Calculations with PBE in the unnamed code are used to find the biaxial strain in the (001) plane that gives V2MnFeO7 (C2) a volume per atom of 12.847 Å³, with a tolerance of 0.020 Å³. Runs are available at 0, +1.2, +2.4 and +3.6 % and at no intermediate or further settings.

Starting at 0 %, the calculated value is 12.434 Å³. It is known that stretching a crystal usually gives it more volume. With the current value too low, this points to +2.4 % as the next setting. The run gave 12.706 Å³. Drawing a straight line through the last two points puts the target near +3.6 %. The run at +3.6 %, the nearest available setting, gives 12.843 Å³. The result is within the tolerance, which ends the search. In total, three runs were needed.